Objective: find the strain along [0001] under uniaxial stress at which the volume per atom of Nb4InC3 (P6_3/mmc) reaches 13.08 Å³ within 0.01 Å³. Each run is a PBEsol calculation in VASP. Runs are available only at the following settings: -1.6, -0.8, 0, +0.8 and +1.6 %.

At +0.8 %, the calculated value is 13.26 Å³. As stretching a crystal usually gives it more volume, a value that is too high indicates on which side to continue. The next run uses −0.8 % and yields 13.15 Å³. A straight line through the two most recent results crosses the target at approximately −1.82 %. Calculated at −1.6 %: 13.09 Å³. This value lies within the tolerance around the target of 13.08 Å³, so the search stops here.